Which strain along [001] under uniaxial stress gives Hg5TeSe4 (I-4m2) a volume per atom of 29.32 Å³, within 0.01 Å³? To find out, we ran Stillinger-Weber calculations in LAMMPS at several settings. We were able to run the calculations at -2, -1, 0, +1 and +2 %, and at no other settings.

The first run, at 0 %, gives 29.20 Å³. With the value too low, the choice of the next setting follows from the fact that stretching a crystal usually gives it more volume. Accordingly, +1 % is tried next, and it yields 29.26 Å³.

Drawing a straight line through the two most recent points gives roughly +2.0 % for the target. The closest setting we can use is +2 %, and it yields 29.33 Å³. The search is therefore complete after three runs.